The question is at which share of Zn replaced by Cd the band gap of MgZn3O4 (Amm2) reaches 1.4 eV, within 0.1 eV. I answered it with PBEsol+D3 calculations in SIESTA. Structural relaxation was done separately, with r2SCAN, before any of these values were calculated. Only 0, 33.3, 66.7 and 100 % are available as settings for the runs, so intermediate values can't be checked directly.

First run: 66.7 %, giving 0.6 eV. That's too low, and from one run there's no telling which way to go, so the second run is at 33.3 %. It gives 0.9 eV. That moved the right way but not far enough, so the next run is further on, at 0 %. It gives 1.4 eV. That sits within the tolerance of the target, so no further runs are needed. Total: three runs.